Our task is to find the biaxial strain in the (001) plane that brings the density of SnPb2SeS2 (Imm2) to 7.250 g/cm³, within 0.030 g/cm³. Each trial is a calculation with LDA, run in CP2K. Not every setting can be computed. The runs are limited to -3, -1.5, 0, +1.5 and +3 %.

A first calculation at 0 % gives 7.524 g/cm³. Here the result is too high. Since stretching a crystal usually lowers its density, we can tell where to look rather than guess. The next run uses +1.5 %, and it yields 7.381 g/cm³. From the last two points, a straight line predicts the target at roughly +2.9 %. At +3 %, the nearest available setting, we get 7.242 g/cm³. This is within the tolerance of the target, so the search ends after three runs.